For La2ScAlO6 (P4/mmm), the pressure is varied until the lattice parameter a equals 3.9595 Å within 0.0020 Å. All runs use PBE in VASP 6.6.1. Calculations are possible at 0, 2, 4 and 6 GPa and at no other setting.

The search begins at 0 GPa, which gives 3.9738 Å. The value so far is too high. Since pressure usually shortens the lattice parameters, 2 GPa was run next. It gave 3.9585 Å. The target of 3.9595 Å is met within the tolerance. The search is complete after two runs.